# Isotopically pure lattice thermal conductivity at 300 K of YNiSb (half-Heusler) and the strain along [001] under uniaxial stress required for a given value

At what strain along [001] under uniaxial stress does the isotopically pure lattice thermal conductivity at 300 K of YNiSb (half-Heusler) reach 9.2 W/(m K), within 0.1 W/(m K)? Calculations with PBEsol in VASP 6.6.1 are used to answer this. Results can be obtained at -1.5, 0, +1.5 and +3 % and at no other setting.

A first run at 0 % gives 9.9 W/(m K). The value exceeds the target. As one run does not reveal the direction, +1.5 % is tried next, giving 9.2 W/(m K). This falls within the tolerance of the target, so the search ends.